Goal: an in-plane stress of 2.29 GPa for SrCaO2 (R-3m), within 0.40 GPa, by choice of biaxial strain in the (0001) plane. The runs are done with PBEsol in VASP. Only the settings -2, -1, +1 and +2 % are available for runs.

The first run, at -1 %, gives -2.15 GPa. It is known that more stretching needs more tensile stress. The value so far is too low, so the next run uses +1 %, with a result of 2.01 GPa. This falls within the tolerance. The search is complete after two runs.